Task: tune the pressure until Co2Ni2RuSi10 (R3m) has a mean nearest-neighbour distance of 2.2544 Å, within 0.0020 Å. All runs are PBEsol in the unnamed code. The available settings are limited to 0, 3, 6 and 12 GPa, and the answer must be sought among these.

Run 1 at 0 GPa gives 2.2983 Å. The value so far is too high. Since pressure usually brings the atoms closer together, the next run uses 6 GPa, which gives 2.2751 Å.

Drawing a straight line through the last two points puts the target near 11.4 GPa. So next is 12 GPa: 2.2551 Å. This falls within the tolerance of the target, and the search ends after three runs.

All runs so far, in the order we ran them:

```
pressure (GPa)  mean nearest-neighbour distance (Å)
0                                            2.2983
6                                            2.2751
12                                           2.2551
```